Choosing the pressure that gives ZrHfO4 (Pc) a wanted band gap

This search concerns ZrHfO4 (Pc) and its band gap. The target is 6.28 eV, with a tolerance of 0.03 eV. The setting to vary is the pressure, and the runs use HSE06@PBE in GPAW. The crystal structures had been relaxed beforehand with a different method, r2SCAN. The only settings that can be computed are 0, 4, 8, 12 and 16 GPa.

The first run is at 0 GPa. It gives 5.73 eV. The first run was made at a setting at one end of the range, and its value was too low, so only settings on one side remain. The next run therefore uses 8 GPa, which gives 6.08 eV.

A linear estimate from the last two runs puts the target near 12.6 GPa. The closest setting that can be used is 12 GPa. The run there gives 6.27 eV. This is within the tolerance of the target. The search stops here.

The table below gives each run in turn. The sequence matches the order of the work.

| pressure (GPa) | band gap (eV) |
|---|---|
| 0 | 5.73 |
| 8 | 6.08 |
| 12 | 6.27 |